The task is to find, among 11 crystals of space group C2, one with a band gap of 0.789 eV within 0.060 eV. Each candidate is calculated in turn with LDA in VASP. The crystal structures were relaxed beforehand with another method, r2SCAN.

Each candidate's mean atomic mass is listed here:

```
candidate,mean atomic mass (u)
TaVMo8Si3Ge3,81.35
Zn4SiGe3As8,69.18
Ga3InCd2S8,57.52
Zn4SiSn3As8,77.82
Zn4SiPb3As8,94.41
RhRu,101.99
Mg2GeSnAs2P2,56.47
GaIn3Cd2S8,63.96
Cu2B2SeS3,40.48
Cs2BiSbO4,82.57
Ga3InB2P6,44.29
```

Since earlier results for crystals of space group C2 mostly pair a higher mean atomic mass with a smaller band gap, this trend directs the search.

Starting with Zn4SiPb3As8, the result is 0.000 eV. Below the target: a lower mean atomic mass is needed, and Zn4SiSn3As8, at 77.82 u, gives 0.000 eV. Too low. Next is Ga3InCd2S8, chosen for its lower mean atomic mass of 57.52 u, and it gives 0.940 eV. A straight line through the last two results puts the target at a mean atomic mass of about 60.78 u. Of the crystals left, GaIn3Cd2S8 comes nearest (63.96 u) and gives 0.818 eV. Here the crystal meets the target of 0.789 eV, and no further candidates need checking.